Among 15 crystals that contain indium, one with a maximum zone-centre phonon frequency without LO shift of 393.44 cm⁻¹, within 20.00 cm⁻¹, was sought. Candidates were calculated one after another with SevenNet-0+D3(BJ), using SevenNet 0.13.0.

Values of volume per atom from earlier calculations were available for all candidates and are given below.

```
candidate   structure  volume per atom (Å³)
GaInSeS         P-6m2                25.751
AlInAsP          P3m1                24.053
In2TeSe          P3m1                32.371
ZnIn2Se2S2       Cmm2                25.328
In2SeS          P-3m1                27.983
YGa2InO6        P-3m1                12.187
In3BiO6            R3                13.811
Ga2InN3          Immm                10.789
La2TiInO6         R-3                13.287
ScAl6InN8        R-3m                 9.095
AlInO3            R3c                10.326
In2Cd3GeO8         Cm                13.862
LuGa2InO6       P-3m1                11.845
In2BiSbTe6        R3m                31.224
Al3InO6            R3                 9.519
```

In earlier results for crystals that contain indium, those with a larger volume per atom tended to have a lower maximum zone-centre phonon frequency without LO shift. Candidates were chosen with this in mind.

First, Al3InO6 was taken, giving a maximum zone-centre phonon frequency without LO shift of 698.54 cm⁻¹. Since the value exceeded the target, the next candidate was AlInAsP, with a larger volume per atom of 24.053 Å³. Its result was 398.67 cm⁻¹. With this result the crystal sought was found, and no further candidates were calculated.